**Searching among crystals that contain silver for a chosen maximum zone-centre phonon frequency without LO shift**

Which of 13 crystals that contain silver has a maximum zone-centre phonon frequency without LO shift of 205.13 cm⁻¹, within 20.00 cm⁻¹? We answer this by calculating candidates one by one with PBE in SIESTA 5.4.2. Earlier calculations provide the volume per atom of each candidate, and we list these values here.

```
candidate,structure,volume per atom (Å³)
TaAgRu2,Heusler,15.7
LiAgO,P4/mmm,12.5
TiAg3,Cu3Au type,18.2
AgSe,zinc blende,27.7
AlCoAg,I4mm,14.1
InAgO2,R-3m,15.6
LiAg3I4,C2/m,29.3
LiAg2,cubic Laves,20.0
AlNiCuAg,F-43m,13.7
AgI,zinc blende,37.7
NbAg3S4,P-43m,27.8
Mg2AgPd,P4/mmm,17.5
NaAgO,P4/nmm,15.5
```

Earlier results for crystals that contain silver show that those with a larger volume per atom mostly have a lower maximum zone-centre phonon frequency without LO shift. This guides the choice of the next candidate.

1. We begin with AlNiCuAg, which gives 270.22 cm⁻¹.
2. The result is too high. Following the rule of thumb, we pick Mg2AgPd, which has a larger volume per atom of 17.5 Å³, and obtain 284.83 cm⁻¹.
3. Contrary to the rule of thumb, Mg2AgPd takes us further from the target. The volume per atom alone does not decide the outcome. Being above the target, this points to a larger volume per atom, so we try LiAg2 at 20.0 Å³. It yields 250.52 cm⁻¹.
4. This is too high, so we turn to a crystal with a larger volume per atom: NbAg3S4, with 27.8 Å³. It gives 378.49 cm⁻¹.
5. The result for NbAg3S4 moved away from the target, against the rule of thumb, so the volume per atom is evidently not all that matters. Since the result is too high, we move to AgI, whose volume per atom of 37.7 Å³ is larger. Its result is 99.25 cm⁻¹.
6. The result is too low. Following the rule of thumb, we pick LiAg3I4, which has a smaller volume per atom of 29.3 Å³, and obtain 199.92 cm⁻¹.

This crystal is the one we were looking for, found after six runs.